We seek the share of Ta replaced by Nb for which the calculated density of TaGaO4 (P2/c) equals 5.991 g/cm³ within 0.100 g/cm³. All runs use HSE06 in VASP. The setting can take only the values 0, 25, 50, 75 and 100 %, and each run uses one of these.

We begin at 25 %, which yields 7.634 g/cm³. The target is lower than this. A second run, at 50 %, is needed to see in which direction to proceed, and it gives 7.069 g/cm³. A straight line through the last two points puts the target near 98 %. We run at 100 %, the nearest available setting, and obtain 5.936 g/cm³. The target is reached within the tolerance after three runs, and the search ends here.

The table below lists all runs described above, in the order in which they were made.

```
share replaced (%)  density (g/cm³)
25                            7.634
50                            7.069
100                           5.936
```